Problem: for NiGe (Pnma), which strain along [100] under uniaxial stress brings the transverse strain to -0.440 % within 0.050 %? Each trial is an r2SCAN calculation in the unnamed plane-wave code. The available settings are limited to -1.6, -0.8, +0.8 and +1.6 %.

The first run, at +1.6 %, gives -0.546 %. Because a crystal that is stretched in one direction usually shrinks across it, a result that is too low calls for +0.8 % next. It gives -0.273 %. The target -0.440 % falls between the results for the adjacent settings +0.8 % and +1.6 %, and neither lies within the tolerance. The closest result is -0.546 %, for +1.6 %. A linear estimate gives about +1.29 %.